Task: find the biaxial strain in the (100) plane that brings the volume per atom of GaFe2N3 (Imm2) to 10.546 Å³ (tolerance 0.010 Å³). Method: SevenNet-0, program: SevenNet 0.13.0. The calculations are restricted to the settings -1.2, 0, +1.2 and +2.4 %.

The first run, at 0 %, gives 10.380 Å³. The current result is too low. It is known that stretching a crystal usually gives it more volume. The search therefore moves to +1.2 %, which yields 10.462 Å³. Fitting a straight line to the last two runs gives roughly +2.4 %. The closest setting is +2.4 %, where the value is 10.549 Å³. This meets the target 10.546 Å³ within the tolerance. The search ends, having taken three runs.